Matching a target maximum zone-centre phonon frequency without LO shift within crystals that contain magnesium

We search among 10 crystals that contain magnesium for a crystal with a maximum zone-centre phonon frequency without LO shift of 243.4 cm⁻¹, within 10.0 cm⁻¹. We calculate the maximum zone-centre phonon frequency without LO shift for one candidate at a time with PBE in VASP 6.6.1.

The table below gives the mean nearest-neighbour distance of every candidate from earlier calculations.

<table>
<tr><th>candidate</th><th>structure</th><th>mean nearest-neighbour distance (Å)</th></tr>
<tr><td>Mg2AsF</td><td>R3m</td><td>2.260</td></tr>
<tr><td>Mg4Te3S</td><td>P-4m2</td><td>2.698</td></tr>
<tr><td>MgCdS2</td><td>P3m1</td><td>2.494</td></tr>
<tr><td>MgAu3</td><td>P6_3/mmc</td><td>2.895</td></tr>
<tr><td>Mg5Se3S2</td><td>I-4m2</td><td>2.524</td></tr>
<tr><td>MgNiO2</td><td>R-3m</td><td>2.110</td></tr>
<tr><td>Mg2AgAu</td><td>Heusler</td><td>2.867</td></tr>
<tr><td>Mg2TeS</td><td>P-4m2</td><td>2.582</td></tr>
<tr><td>Mg3ZnO4</td><td>C2/m</td><td>2.126</td></tr>
<tr><td>Mg7Mn</td><td>Fm-3m</td><td>3.119</td></tr>
</table>

The choice of candidates follows a trend seen in earlier results for crystals that contain magnesium. In these, a larger mean nearest-neighbour distance usually comes with a lower maximum zone-centre phonon frequency without LO shift.

We start with Mg5Se3S2 and obtain a maximum zone-centre phonon frequency without LO shift of 370.4 cm⁻¹. To bring the value down, we move to MgAu3, which has a larger mean nearest-neighbour distance (2.895 Å). Its result is 210.6 cm⁻¹. From a straight line through the two most recent results, the target corresponds to a mean nearest-neighbour distance of about 2.819 Å. The closest remaining crystal is Mg2AgAu (2.867 Å), with a result of 241.3 cm⁻¹. The calculation for Mg2AgAu gives 241.3 cm⁻¹ and thus meets the target.